The question is which pressure brings the volume per atom of NbRuN2 (P3m1) to 11.881 Å³, within 0.030 Å³. It is answered by PET-OMAD-S calculations carried out with UPET. Runs are available at 0, 3, 6 and 9 GPa and at no intermediate or further settings.

The run at 0 GPa is the first and gives 12.286 Å³. The result so far is too high. Since pressure lowers the volume per atom, the next run used 3 GPa, which gave 12.117 Å³. The straight line through the two most recent results crosses the target at about 7.2 GPa. At 6 GPa, the nearest setting available, the result is 11.953 Å³. The last step did not go far enough, although the direction was correct. The run at 9 GPa gives 11.795 Å³. No available setting meets the target. The neighbouring settings 6 GPa and 9 GPa give results on either side of 11.881 Å³, both outside the tolerance. 6 GPa comes closest with 11.953 Å³, and linear interpolation places the target at about 7.4 GPa.

The table below lists all runs described above in the order in which they were carried out.

```
pressure (GPa)  volume per atom (Å³)
0                             12.286
3                             12.117
6                             11.953
9                             11.795
```